I wanted to find, among 15 crystals of four elements, one with a density of 3.82 g/cm³ give or take 0.30 g/cm³. Each candidate was calculated in turn with MACE-MPA-0 in MACE.

For each candidate I already had the mean atomic mass, shown in this table.

\begin{tabular}{lr}
\hline
candidate & mean atomic mass (u) \\
\hline
Ta2Ru2CN3 (P3m1) & 77.26 \\
ZrNb2Pb3O9 (Pm) & 69.51 \\
NaLiTi4O8 (F-43m) & 24.96 \\
SnPbB2O6 (R-3) & 44.35 \\
TaCoNi3Ge (P3m1) & 81.43 \\
ScTaGeO (P-6m2) & 78.63 \\
Ba2HfTaO6 (P4/mmm) & 73.01 \\
TiGeN2O (Cc) & 32.90 \\
TiGe2SnO6 (P4/mmm) & 40.78 \\
BaSrIn2As2 (Pm) & 100.74 \\
LiLaCdP2 (Pmmm) & 64.04 \\
Ti2Mo2CN3 (Imm2) & 42.71 \\
ZnCdSeS (Pmm2) & 72.21 \\
CaTiAl2O6 (R32) & 23.79 \\
Ca2Li2Mg2O5 (P-3m1) & 20.24 \\
\hline
\end{tabular}

In earlier results for crystals of four elements, the ones with a higher mean atomic mass mostly had a higher density, which is what I used here.

The first run, on TaCoNi3Ge, gives 10.91 g/cm³.

This is too high, so a crystal with a lower mean atomic mass is next: Ca2Li2Mg2O5, with 20.24 u. It gives 3.06 g/cm³.

The straight line through the last two points hits the target around a mean atomic mass of 26.16 u. NaLiTi4O8 is closest among the rest, with 24.96 u, and gives 3.66 g/cm³.

That matches 3.82 g/cm³, so this is the crystal I was after, found in three runs.